**Searching crystals of three elements for a crystal with the wanted maximum zone-centre phonon frequency without LO shift**

The task is to find, among 12 crystals of three elements, one whose maximum zone-centre phonon frequency without LO shift is 577.94 cm⁻¹, within 10.00 cm⁻¹. I calculate candidates one by one with PBEsol in VASP. Here is the mean nearest-neighbour distance for each candidate, as known from earlier calculations.

```
candidate         mean nearest-neighbour distance (Å)
Lu2Ti2O7 (Fd-3m)                               1.9986
Mg2SeS (Pmn2_1)                                2.4764
TiNbC2 (P-6m2)                                 2.0971
LiCdSb (P6_3mc)                                2.8774
Cu4SO (P-43m)                                  1.8795
LiAlSe2 (R3m)                                  2.3595
Ga3AlAs4 (I-42m)                               2.4527
Ga2CS (P6_3/mmc)                               2.2719
Na3AsS3 (R3c)                                  2.5060
KLiS (P4/nmm)                                  2.7271
GeSnO3 (Amm2)                                  1.9666
Mg3ZnO4 (P-6m2)                                2.0120
```

Earlier results for crystals of three elements show that those with a larger mean nearest-neighbour distance mostly have a lower maximum zone-centre phonon frequency without LO shift, and I use that to guide the choice.

For Mg2SeS, the first candidate, the maximum zone-centre phonon frequency without LO shift comes out at 340.70 cm⁻¹.

Too low, so I move to a smaller mean nearest-neighbour distance. Mg3ZnO4 has 2.0120 Å and comes out at 572.71 cm⁻¹.

It falls within the tolerance, so this crystal is the one, found after two runs.